For V2H (I4_1/amd), the mean nearest-neighbour distance is to be brought to 1.8186 Å, within 0.0030 Å, by choice of biaxial strain in the (100) plane. Each run is a calculation with PBE in VASP. The set of settings for which results can be obtained is limited to -2, -1, 0, +1 and +2 %.

The first run, at 0 %, gives 1.7996 Å. The current result is too low. It is known that stretching a crystal usually moves its atoms apart. The search therefore moves to +2 %, which yields 1.8339 Å. The linear estimate from the last two runs is about +1.1 %. The next run is at the nearest setting, +1 %, and gives 1.8169 Å. The tolerance is met, so no further run is needed.